**Finding a wanted maximum atomic spin moment among crystals of space group P2/m**

The search covers 12 crystals of space group P2/m. The goal is a maximum atomic spin moment of 2.989 μB within 0.090 μB, calculated for each candidate in turn with PBE in SIESTA.

We start from known values. The next table gives the volume per atom of each candidate from earlier work.

| candidate | volume per atom (Å³) |
|---|---|
| Ni3Pt | 12.48 |
| HfTiNbVN4 | 10.47 |
| Hf2TiVN4 | 10.69 |
| Ni5Pt | 11.89 |
| CoCu2Ag | 13.33 |
| TiTaV2O8 | 10.84 |
| FeNiPdPt | 13.69 |
| TiTa3O8 | 11.72 |
| Fe2NiPt | 12.84 |
| TiTa2VO8 | 11.39 |
| NaNbCrS4 | 20.73 |
| Hf2TiCrN4 | 10.58 |

For crystals of space group P2/m, previous calculations show that volume per atom and maximum atomic spin moment mostly rise together. A larger volume per atom thus points to a larger maximum atomic spin moment, and we choose accordingly.

1. First you compute TiTaV2O8 and get 1.359 μB.
2. Too low, so you choose FeNiPdPt, whose volume per atom is larger at 13.69 Å³. The calculation gives 3.171 μB.
3. The last two points suggest, on a straight line, a volume per atom of roughly 13.40 Å³. Among the remaining crystals CoCu2Ag is closest, at 13.33 Å³. Its result is 1.643 μB.

The search ends here without a match. The results so far and the rule that guides the search place the volume per atom of the wanted crystal between 13.33 Å³ and 13.69 Å³, but none of the untried candidates lies in that range. The closest result is that of FeNiPdPt, at 3.171 μB.